## Determination of the pressure that gives NbWMo (P3m1) a prescribed mean nearest-neighbour distance

Calculations with PW91 in GPAW are used to find the pressure at which the mean nearest-neighbour distance of NbWMo (P3m1) comes to 2.748 Å, allowing a deviation of 0.001 Å. It should be understood that results can be obtained solely at 0, 2, 4 and 6 GPa.

The initial run is made at 0 GPa. It gives 2.770 Å. At this stage the result is too high. It is known that pressure usually brings the atoms closer together, and the search therefore moves to 2 GPa, where the value is 2.762 Å. A straight line through the last two runs reaches the target at about 5.5 GPa. The nearest available setting is 6 GPa, which gives 2.748 Å. This result agrees with the target of 2.748 Å within the tolerance, and the search ends after three runs.